## Looking through crystals that contain aluminium for a set value of formation energy

We have 11 crystals that contain aluminium and want the one whose formation energy is -3.5225 eV/atom, give or take 0.1000 eV/atom. Using MACE-MPA-0+D3(BJ) in MACE 0.3.16, we compute the formation energy candidate by candidate. For each candidate we already know the mean atomic mass, shown in the table below.

| candidate | structure | mean atomic mass (u) |
|---|---|---|
| Al3In3Sb2AsP3 | P31m | 69.73 |
| Al3InO4 | Amm2 | 32.47 |
| Al5In3O12 | P1 | 33.57 |
| Al2InSbAs2 | Cm | 73.40 |
| AlGaSeS | P3m1 | 51.93 |
| TaAlO4 | P-4m2 | 45.32 |
| Al2Ga2SiO8 | C2/m | 26.88 |
| AlGaIn2O6 | P-3m1 | 42.23 |
| MgAlGa3CdO8 | R3m | 35.78 |
| TaNbAl2O8 | Cm | 37.98 |
| ScAlO3 | P6_3/mmc | 23.99 |

Earlier results give a guide for crystals that contain aluminium: when the mean atomic mass is higher, the formation energy is mostly higher as well. First up is MgAlGa3CdO8, with a formation energy of -2.2993 eV/atom. That is too high, so next we take a crystal with a lower mean atomic mass: ScAlO3, whose mean atomic mass is 23.99 u. It gives -3.4992 eV/atom. That matches -3.5225 eV/atom within the tolerance, so this crystal is our answer.